Finding the pressure at which KCl (rock salt) reaches a target mean nearest-neighbour distance

We seek the pressure at which the mean nearest-neighbour distance of KCl (rock salt) reaches 2.9943 Å within 0.0100 Å, using calculations with r2SCAN in VASP 6.6.1. Calculations are available only at 0, 2, 4 and 8 GPa.

A first run at 0 GPa gives 3.1444 Å. Because pressure usually brings the atoms closer together, a value that is too high calls for 2 GPa. This gives 3.0581 Å. A linear estimate from the last two runs puts the target at about 3.5 GPa. The nearest setting available is 4 GPa, which gives 2.9972 Å. The result matches the target of 2.9943 Å within tolerance, and no further runs are needed.